The goal is the biaxial strain in the (001) plane that brings the mean nearest-neighbour distance of Ag2Se (antifluorite) to 2.7567 Å, within 0.0004 Å. We calculate with PBEsol in SIESTA. The data set contains runs at -2.4, -1.2, 0, +1.2 and +2.4 % only.

Starting at 0 %, the calculation gives 2.7550 Å. Because the value is too low and stretching a crystal usually moves its atoms apart, the search chooses +1.2 % next. That run returns 2.7568 Å. The result is close enough to the target, and no further run is needed.